We search 11 films that contain titanium for a density of states near the Fermi level of 0.88 states/eV per atom, within 0.02 states/eV per atom. Each candidate needs its own calculation. These use PBE in the unnamed plane-wave code. The mean nearest-neighbour distance of each candidate was calculated earlier. The next table gives these values.

| candidate | crystal structure | film | mean nearest-neighbour distance (Å) |
|---|---|---|---|
| TiNb3C2N2(11-20) | P-6m2 | 4.6 Å | 2.02 |
| TiRuO4(100) | Cmmm | 6.5 Å | 1.89 |
| TiVSi4(010) | Amm2 | 3.5 Å | 2.45 |
| HfTi3B2C2(100) | – | 9 Å, Hf at the surface | 2.02 |
| Zr3TiN2(010) | Amm2 | 3.8 Å | 2.15 |
| Ti3WCN(010) | Imm2 | 8.6 Å | 2.05 |
| Ti3Co2NiSi3(110) | Amm2 | 7.0 Å | 2.32 |
| Ti3MnB2C2(100) | – | 9 Å, Mn at the surface | 1.97 |
| Hf3TiC2N2(110) | P4mm | 9.1 Å | 2.16 |
| TiCoSi(10-10) | P-62m | 20.9 Å | 2.41 |
| TiTaC2(11-20) | R-3m | 7.8 Å | 2.13 |

Earlier data on films that contain titanium help here. In these, the density of states near the Fermi level is mostly higher where the mean nearest-neighbour distance is larger. This tells us which candidate to try. HfTi3B2C2(100) is calculated first. Its density of states near the Fermi level is 0.40 states/eV per atom. This is too low. So we pick a crystal with a larger mean nearest-neighbour distance: Ti3Co2NiSi3(110), with 2.32 Å. It gives 0.88 states/eV per atom. The value agrees with 0.88 states/eV per atom within the tolerance. So this crystal is the one we wanted.